Ionisation energy of SiC (zinc blende) as a function of thickness of a hydrogen-capped film with (110) faces

We want the thickness of a hydrogen-capped film with (110) faces at which SiC (zinc blende) has an ionisation energy of 5.648 eV, give or take 0.007 eV. I used HSE06@PBE in GPAW to find it. I took structures that had already been relaxed with PBE. At the moment the only settings I can compute are 4.6, 7.7, 10.8 and 13.9 Å.

The first run, at 4.6 Å, gives 5.867 eV. Since the first run already used a setting at the end of the range, there was nowhere to go but back. Its value had been too high. I moved to 10.8 Å. That run gives 5.668 eV. Still short of the target, though in the right direction. At 13.9 Å the result is 5.650 eV. That result meets the target within the tolerance. No further runs are needed.